Search among crystals that contain lanthanum for a crystal with a prescribed density of states near the Fermi level

Among 12 crystals that contain lanthanum, we searched for one with a density of states near the Fermi level of 1.1 states/eV per atom, within 0.1 states/eV per atom, calculating one candidate at a time with VASP at the PBE level.

Earlier calculations provide the mean nearest-neighbour distance for every candidate, as summarized below.

```
candidate          mean nearest-neighbour distance (Å)
LaPd2Si2 (I4/mmm)                                 2.62
La2VNiO6 (P4/mmm)                                 2.07
LaFeO3 (R-3c)                                     2.09
LaV2AgO6 (P4/mmm)                                 2.06
LaRu2SbO6 (R3)                                    2.11
LaOs3Pb2 (P6/mmm)                                 2.87
LaY (R-3m)                                        3.63
LaZn (CsCl type)                                  3.26
KLaNb2O6 (P4/mmm)                                 2.18
La2TaNbN4 (P-6m2)                                 2.32
LaAlAu3Si (P2/m)                                  2.78
BaLaSn2O6 (R32)                                   2.24
```

The choice among the candidates is guided by earlier results for crystals that contain lanthanum, in which a larger mean nearest-neighbour distance mostly came with a higher density of states near the Fermi level.

We began with LaY, whose density of states near the Fermi level comes out as 1.3 states/eV per atom. As the result is too high, LaZn was taken next because of its smaller mean nearest-neighbour distance, 3.26 Å, and it gives 1.1 states/eV per atom. With 1.1 states/eV per atom, LaZn meets the target of 1.1 states/eV per atom, after two runs.